Finding the biaxial strain in the (001) plane that gives TiCoF6 (Fm-3m) its wanted mean nearest-neighbour distance

The task: find the biaxial strain in the (001) plane that gives TiCoF6 (Fm-3m) a mean nearest-neighbour distance of 1.858 Å, within 0.002 Å. We use r2SCAN in the unnamed code. The available runs use -4.5, -3, -1.5 and 0 %, and nothing lies in between.

Starting at 0 %, we find 1.889 Å.

The current result is too high. Since stretching a crystal usually moves its atoms apart, the next run moves to −1.5 %, which gives 1.872 Å.

A straight line through the last two runs reaches the target at about −2.7 %. The nearest available setting is −3 %, and it gives 1.857 Å.

The search ends here, since the result matches 1.858 Å within the tolerance.

The next table sums up the runs in the order in which the text describes them.

| strain (%) | mean nearest-neighbour distance (Å) |
|---|---|
| 0 | 1.889 |
| −1.5 | 1.872 |
| −3 | 1.857 |